### Identification of a crystal with a target minimum direct gap among crystals that contain boron

A crystal with a minimum direct gap of 0.7 eV, within 0.1 eV, was searched for among 16 crystals that contain boron. To this end, the minimum direct gap was computed with VASP 6.6.1, using rSCAN, for one candidate at a time. The crystal structures had been relaxed beforehand with r2SCAN.

The candidates are listed below together with their known mean atomic mass.

```
candidate  structure  mean atomic mass (u)
AlB3P2N2          Cm                  18.7
GaB2N3          Imm2                  22.2
B7Sb3P4          R3m                  40.3
KBe2BO3F2        R32                  17.1
Al2GaBSb4         Cm                  77.7
GaIn4BP6          Cm                  60.5
AlB3P2N2        P3m1                  18.7
B3SbAsP         Imm2                  43.3
YScBN3          Imm2                  31.1
InBP2            R3m                  46.9
AlGaBN3         P3m1                  24.9
Ga2BP3        Cmc2_1                  40.5
AlGa3B2N6         Cm                  28.5
B5SbAs2P2        R3m                  38.8
Ga2BSbAs2      I-4m2                  70.3
ScAlBN3         P3m1                  20.8
```

The choice of the next candidate was based on earlier results for crystals that contain boron, according to which a higher mean atomic mass is mostly accompanied by a smaller minimum direct gap. A value of 0.4 eV was obtained for the first candidate, Ga2BSbAs2. The value being below the target, the next candidate was GaIn4BP6, which has a lower mean atomic mass (60.5 u). It gave 0.7 eV. This crystal is therefore the one that was sought, and the search was ended.